MoSe2 (P6_3/mmc): setting the band gap by pressure

The question is which pressure brings the band gap of MoSe2 (P6_3/mmc) to 1.37 eV, within 0.01 eV. Calculations with HSE06+D3(BJ) in VASP answer it. The geometries are r2SCAN+D3(BJ)-relaxed. The set of possible settings is limited to 0, 1, 2 and 3 GPa.

The search starts at 2 GPa. The result is 1.22 eV.

This undershoots the target. A second setting, 0 GPa, tests the direction. The result is 1.37 eV. The value falls inside the tolerance. The search took two runs in all.